We look among 8 crystals of space group P4/mmm that contain nickel for one with a lattice parameter a of 2.5214 Å, within 0.0400 Å. The candidates are calculated one after the other with PBE+rVV10L, using VASP 6.6.1.

The mean atomic mass is already known for every candidate and is listed in the table below.

| candidate | mean atomic mass (u) |
|---|---|
| NiCu6Pt | 79.38 |
| FeNi | 57.27 |
| NiPtMo6 | 103.68 |
| Fe6NiPt | 73.61 |
| Al2NiPt | 76.93 |
| Al3CoNi2 | 42.88 |
| Co6NiPt | 75.92 |
| Mn2FeNi | 56.10 |

Since earlier results for crystals of space group P4/mmm that contain nickel show the lattice parameter a mostly to be larger when the mean atomic mass is higher, the candidates are chosen with this in mind.

The first candidate is NiPtMo6, whose lattice parameter a comes out as 3.9205 Å. Since the value exceeds the target, the next candidate should have a lower mean atomic mass. This is FeNi, at 57.27 u, which yields 2.4994 Å. The result fits the target, so this is the crystal in question. In all, two runs were made.